We seek the strain along [0001] under uniaxial stress that brings the minimum direct gap of InSb (wurtzite) to 0.423 eV. The tolerance is 0.003 eV. Calculations use HSE06 in VASP. Calculations are available only at -2.4, -1.2, 0, +1.2 and +2.4 %.

The first run, at 0 %, gives 0.334 eV.
This is too low. One run does not show which way to go. A second run at -1.2 % gives 0.418 eV.
Still short of the target. A run further on, at -2.4 %, yields 0.431 eV.
Results for -2.4 % and -1.2 % enclose the target of 0.423 eV. These settings are neighbours, and both miss the tolerance. The best result is 0.418 eV, for -1.2 %. Interpolating linearly gives an estimate of about -1.7 %.